**CsGaS2 (C2/c): which biaxial strain in the (001) plane gave the volume per atom we were after**

We wanted to find the biaxial strain in the (001) plane at which CsGaS2 (C2/c) had a volume per atom of 33.98 Å³, give or take 0.10 Å³. For that we ran PBE in GPAW 26.7.0. Only the settings -2.4, -1.2, 0, +1.2 and +2.4 % are admissible for the calculations.

At 0 %, the starting point, the calculation gave 33.14 Å³. At this point the value was too low. We knew that stretching a crystal usually gives it more volume, so we moved to +1.2 %, which gave 33.72 Å³. The last change helped but fell short, so the next run went further, at +2.4 %, and gave 34.31 Å³. We had bracketed 33.98 Å³ between the neighbouring settings +1.2 % and +2.4 %, but both results missed it by more than the tolerance. +1.2 % was the closer, with 33.72 Å³. If we drew a straight line between the two, it met the target at around +1.7 %.